Searching among crystals of the CsCl type that contain platinum for a crystal with a target lattice parameter a

The lattice parameter a is to be calculated with PBE in Quantum ESPRESSO 7.5, one crystal at a time, until one of 10 crystals of the CsCl type that contain platinum is found with a value of 3.357 Å, within 0.010 Å. Known values of the mean atomic mass for the candidates are as follows.

| candidate | mean atomic mass (u) |
|---|---|
| FePt | 125 |
| TiPt | 121 |
| LiPt | 101 |
| ZrPt | 143 |
| NiPt | 127 |
| AuPt | 196 |
| AlPt | 111 |
| HfPt | 187 |
| ScPt | 120 |
| MnPt | 125 |

Earlier results for crystals of the CsCl type that contain platinum show that those with a higher mean atomic mass mostly have a larger lattice parameter a. This guides the choice of the next candidate. The first candidate is TiPt, with a lattice parameter a of 3.176 Å. The value is too low. We move to a higher mean atomic mass and take ZrPt (143 u), which gives 3.351 Å. This value satisfies the tolerance, and the search among the crystals stops with this one.